# Locating a crystal of specified maximum zone-centre phonon frequency without LO shift among crystals that contain niobium

The task is to find, among 13 crystals that contain niobium, one with a maximum zone-centre phonon frequency without LO shift of 657.4 cm⁻¹ to within 20.0 cm⁻¹. Candidates are calculated one by one with LDA in VASP. The following table gives, for each candidate, the volume per atom as found in earlier calculations.

| candidate | structure | volume per atom (Å³) |
|---|---|---|
| NbMo | Cmmm | 16.1 |
| TiNbRu2 | Heusler | 14.5 |
| Li2TaNbN4 | C2/m | 10.0 |
| TaNb2C3 | Immm | 10.9 |
| NbAlRu2 | P4/mmm | 14.1 |
| NbAlO4 | Cmmm | 10.1 |
| NbRh3 | Cu3Au type | 14.0 |
| Nb3Mo | Fm-3m | 16.5 |
| NbCo2Ir | P4/mmm | 12.4 |
| TiNbAl2 | Heusler | 15.7 |
| Nb4GeC3 | P-43m | 15.7 |
| TiNbC2 | P-6m2 | 12.3 |
| TaNbP2 | Imm2 | 15.3 |

Earlier results for crystals that contain niobium show that those with a larger volume per atom mostly have a lower maximum zone-centre phonon frequency without LO shift. This guides the choice of candidate. Starting with TiNbRu2, one obtains 217.8 cm⁻¹. The value lies below the target, so NbAlO4, whose volume per atom of 10.1 Å³ is smaller, is calculated next, giving 838.5 cm⁻¹. From the last two results, a linear estimate suggests a volume per atom of about 11.4 Å³. The remaining candidate nearest to this is TaNb2C3 (10.9 Å³), giving 650.5 cm⁻¹. The result falls within the tolerance of the target, so this is the crystal being sought.